The question is which of 15 crystals of three elements has an effective electron mass of 0.174 mₑ, to within 0.010 mₑ. The effective electron mass is calculated for one candidate at a time with PBE+D3 in VASP. The table below gives the band gap of every candidate, taken from earlier calculations.

| candidate | structure | band gap (eV) |
|---|---|---|
| Na3BrO | Pm-3m | 1.9 |
| ZnCd3S4 | P-43m | 1.3 |
| Mg4HgO5 | Immm | 0.8 |
| LiSbTe2 | R-3m | 0.7 |
| Al2AsP | R3m | 1.3 |
| BiHS | P4/nmm | 0.4 |
| Cd3Cl4F2 | I4/mmm | 2.5 |
| SiGeS4 | I-4 | 2.2 |
| ZnSiN2 | R-3m | 2.3 |
| Ga3InSe4 | P3m1 | 0.5 |
| Na3IO | Pm-3m | 2.1 |
| In5AsP4 | I-4 | 0.4 |
| Na3ClO | Pm-3m | 2.1 |
| Mg4CdO5 | Immm | 2.3 |
| ZnCd3Te4 | P-43m | 0.8 |

Earlier results for crystals of three elements show that those with a larger band gap mostly have a larger effective electron mass, which guides the choice here.

The first candidate is SiGeS4, and its effective electron mass comes out as 0.793 mₑ.

As the result is above the target, the next candidate should have a smaller band gap. BiHS, at 0.4 eV, comes out at 0.168 mₑ.

That is the one. Two runs in all.